# Selection among crystals of three elements by density

From a set of 12 crystals of three elements, a crystal with a density of 6.125 g/cm³ is sought, with a tolerance of 0.100 g/cm³. The density is computed for one candidate at a time using PET-OMat-S+D3(BJ) in UPET. The following table lists the candidates and their known mean atomic mass.

| candidate | structure | mean atomic mass (u) |
|---|---|---|
| NaInSe2 | R-3m | 73.9 |
| ZnCdSe2 | Pmc2_1 | 83.9 |
| BaSrS3 | I4_1md | 64.2 |
| MgZnO2 | P3m1 | 30.4 |
| Ga2AsP | R3m | 61.3 |
| B2PN | Cm | 16.7 |
| Si7GeC8 | R3m | 22.8 |
| La2SeO2 | P-3m1 | 77.8 |
| Al6GaSb7 | I-4m2 | 77.4 |
| LaIO | P4/nmm | 93.9 |
| ScAuSi | half-Heusler | 90.0 |
| BiSbS3 | C2/m | 85.4 |

Among crystals of three elements, a higher mean atomic mass has mostly been found together with a higher density in earlier results, and the search is directed accordingly.

Starting with NaInSe2, the result obtained is 5.192 g/cm³.

This is too low, so a crystal with a higher mean atomic mass is chosen next: LaIO, with a mean atomic mass of 93.9 u. It gives 6.080 g/cm³.

The value agrees with the target of 6.125 g/cm³ within the tolerance, so this crystal is the one being looked for.